**Finding the share of In replaced by Al that gives In (I4/mmm) a target density**

For In (I4/mmm) we ask which share of In replaced by Al gives a density of 6.070 g/cm³ within 0.200 g/cm³. The answer comes from a series of PBEsol calculations carried out in the unnamed plane-wave code. We can only run the calculation at the following settings: 0, 25, 50, 75 and 100 %.

We begin with 50 %, which gives 5.556 g/cm³.

The result falls short of the target. To see which way to go, we make a second run at 25 %, giving 6.561 g/cm³.

The target of 6.070 g/cm³ falls between the results for 25 % and 50 %, but both miss it by more than the tolerance. Of the two, 25 % is closer, giving 6.561 g/cm³. Interpolating linearly between them, we would reach 6.070 g/cm³ at about 37 %.